Objective: identify which of 8 crystals that contain tantalum has a maximum zone-centre phonon frequency without LO shift of 395.9 cm⁻¹, within 20.0 cm⁻¹. The maximum zone-centre phonon frequency without LO shift is calculated with PET-OMat-S in UPET 0.3.1, one candidate at a time.

For guidance, the already known mean atomic mass of the candidates is tabulated below.

```
candidate,mean atomic mass (u)
TaSi5C6 (P31m),33
Ti3TaC2 (P6_3/mmc),58
TaNiSi2Ge2 (F222),74
TaNiSi2 (Pmm2),74
Ti2TaNbSi4 (Pmmm),60
TaW3CN3 (P3m1),98
TaAg5 (C2/m),120
TaPt3 (Cu3Au type),192
```

Among crystals that contain tantalum, mean atomic mass and maximum zone-centre phonon frequency without LO shift mostly move in opposite directions in earlier results: a higher mean atomic mass goes with a lower maximum zone-centre phonon frequency without LO shift. The search uses this. Candidate 1: TaNiSi2Ge2. Result: 316.8 cm⁻¹. The result is below the target, so the next candidate has a lower mean atomic mass: Ti3TaC2, at 58 u. It gives 651.2 cm⁻¹. The last value is too high. Moving to a higher mean atomic mass, the next candidate is Ti2TaNbSi4, with 60 u. It gives 384.5 cm⁻¹. This is the crystal sought, and the search ends.